### Searching crystals that contain phosphorus for a wanted density

Which of 11 crystals that contain phosphorus has a density of 4.177 g/cm³, within 0.100 g/cm³? The density was calculated with r2SCAN in the unnamed code, one candidate at a time. We already know the mean atomic mass for all candidates, as shown below.

```
candidate           mean atomic mass (u)
Ga3Sb2P (Imm2)                        81
Al3GaSb2AsP (Pm)                      63
CaRh2P2 (I4/mmm)                      62
Cu2PS4 (I-42m)                        41
Cs2HgPBr6 (P4/mmm)                    98
Sr4Al2PN (Amm2)                       56
CaMgTi2P4 (P4/mmm)                    36
Ga5As4P (Cm)                          68
ZrNiP2 (P4/nmm)                       53
AlGa2SbP2 (Imm2)                      58
TaNb3P4 (R-3m)                        73
```

Earlier data on crystals that contain phosphorus point the way here. Those with a higher mean atomic mass mostly show a higher density.

1. First in line is Ga3Sb2P. Its density is 5.214 g/cm³.
2. That is too high, so a crystal with a lower mean atomic mass comes next: Ga5As4P, with a mean atomic mass of 68 u. It gives 5.077 g/cm³.
3. Too high, so we looked for a lower mean atomic mass. The choice is Sr4Al2PN, whose mean atomic mass is 56 u, and the result is 3.177 g/cm³.
4. A linear estimate from the last two results points to a mean atomic mass near 62 u. The closest remaining candidate is CaRh2P2, at 62 u, which yields 6.571 g/cm³.
5. A straight-line estimate through the last two results lands at a mean atomic mass of about 58 u. Since AlGa2SbP2, at 58 u, is closest among the rest, it was run next and gave 4.209 g/cm³.

That settles it. This crystal is the one looked for, after five runs in total.